We searched for the strain along [010] under uniaxial stress at which ScTaB2 (Pmn2_1) had a volume per atom of 11.91 Å³, allowing a deviation of 0.01 Å³. All runs used PET-MAD-S 1.6 in UPET. We could only run calculations at -1.5, -0.75, 0, +0.75 and +1.5 %, so we limited the search to these settings.

We began with a run at 0 %, which gave 11.97 Å³. At this point the value was too high. We knew that stretching a crystal usually gives it more volume, so we chose −1.5 % as the next setting, on the side that this pointed to. It gave 11.85 Å³.

From the last two points, a straight line gave about −0.75 % for the target. The nearest available setting was −0.75 %. It gave 11.91 Å³. That met the target: at −0.75 % the value was 11.91 Å³. We needed three runs in total to reach 11.91 Å³.